Using MACE-MPA-0+D3(BJ) in MACE, we look for the biaxial strain in the (001) plane at which Cs3AuGe4 (Pmmn) has a volume per atom of 35.23 Å³, give or take 0.10 Å³. The workflow can run calculations only at -1.2, 0, +1.2 and +2.4 %.

Our first setting is +2.4 %. The result is 37.34 Å³. The next run uses 0 %. It was chosen because the value so far is too high and because stretching a crystal usually gives it more volume. The result is 35.93 Å³. A linear estimate based on the last two runs points to about -1.2 %. At -1.2 %, the closest setting available, we obtain 35.26 Å³. The result is within the tolerance, which ends the search.